Calculations with rigid-ion Morse in LAMMPS 22 Jul 2025 were used to find, among 10 crystals of space group C2/m, one whose transverse speed of sound is 4.2 km/s, within 0.1 km/s. One candidate was calculated at a time. For each candidate the volume per atom was known beforehand from earlier calculations, as shown in the following table.

```
candidate    volume per atom (Å³)
Mg2Ge3O8                     10.6
Mg5ZnSi2O10                  10.7
Si6GeSnO16                    8.9
Al4SnO8                      10.2
Si3GeO8                       8.6
Sr3Ca2O5                     15.6
Mg4ZrSiO8                    11.1
Al4GeO8                       9.6
Ti2SiGeO8                     9.6
Al4SiO8                       9.2
```

The candidates were chosen with the help of earlier results for crystals of space group C2/m, in which a larger volume per atom mostly goes together with a lower transverse speed of sound.

The first candidate taken was Si6GeSnO16, and its transverse speed of sound came out as 5.4 km/s.

Too high a result was obtained, and the next candidate, Mg4ZrSiO8, was picked for its larger volume per atom of 11.1 Å³. Its result is 4.1 km/s.

This agrees with the target of 4.2 km/s within the tolerance, and the search was concluded with this crystal. In total, two runs were made.